### Matching a prescribed effective electron mass within a set of crystals of space group Cm

The question is which of 16 crystals of space group Cm has an effective electron mass of 0.183 mₑ, within 0.010 mₑ. I calculate the effective electron mass for one candidate at a time with WC in GPAW. For the structures, I used those obtained earlier by relaxation with PBE.

The table below lists the band gap of each candidate, taken from earlier calculations.

| candidate | band gap (eV) |
|---|---|
| Sc2AlGaO6 | 3.584 |
| Ag10P2S8ICl3 | 1.137 |
| BiSbTe2Se | 0.331 |
| Al4Ga3As6P | 1.101 |
| Ga5AsP4 | 1.180 |
| Ga3InP4 | 0.850 |
| AlGa2InP4 | 1.151 |
| HfIn2GeO7 | 2.249 |
| Mg6Te5S | 1.808 |
| Al2Ga3InN6 | 1.663 |
| Al3InP4 | 1.571 |
| VMn2BiO7 | 0.644 |
| Al2InSbAs2 | 0.515 |
| In2GeSnO7 | 1.345 |
| AlGa3In2N6 | 0.964 |
| In2SiGeO7 | 2.101 |

In earlier results for crystals of space group Cm, the ones with a larger band gap have mostly shown a larger effective electron mass. This guides which candidate I try next. My first calculation is for In2SiGeO7. It gives 0.272 mₑ. The last value is too high. I continue with Al2Ga3InN6, whose band gap of 1.663 eV is smaller, and get 0.183 mₑ. That matches the target of 0.183 mₑ within the tolerance, and I stop after two runs.